The strain along [0001] under uniaxial stress is sought at which VCo2MoP4 (P-6m2) has a mean nearest-neighbour distance of 2.3059 Å, within 0.0007 Å, using calculations with PBE in SIESTA. No settings other than -1.5, 0, +1.5 and +3 % were accessible to the calculations.

The search starts at 0 %, which gives 2.3095 Å. It is known that stretching a crystal usually moves its atoms apart. As the current value is too high, the next run uses -1.5 % and gives 2.3055 Å. This falls within the tolerance, which concludes the search. Interpolation between the runs puts exactly 2.3059 Å at about -1.35 %.